We want to find, among 11 crystals that contain potassium, one with a formation energy of -1.60 eV/atom, give or take 0.09 eV/atom. Candidates are calculated one after another with r2SCAN in the unnamed plane-wave code. We already have the volumes per atom of all the candidates from earlier work:

```
candidate	volume per atom (Å³)
KMg2GaS4 (I-42m)	23.21
CsK3F4 (Pm-3m)	21.49
K3Bi (Fm-3m)	39.86
K4PI (R-3m)	44.32
KLaHf2Se6 (P4/mmm)	27.80
KLaSn2O6 (P4/mmm)	13.38
KTaO3 (Amm2)	12.71
KLaSn2O6 (Fm-3m)	13.30
K4PdPt (R-3m)	37.18
KInTe2 (I4/mcm)	35.20
CsK3Tl4O4 (P1)	25.18
```

Among crystals that contain potassium, a larger volume per atom has mostly gone with a higher formation energy in earlier results. We use this to choose the next candidate.

The first candidate is KTaO3, and its formation energy comes out as -2.93 eV/atom.

Too low, then, so we look for a larger volume per atom and pick KLaHf2Se6 (27.80 Å³). The result is -1.58 eV/atom.

This crystal is the one sought, which ends the search after two runs.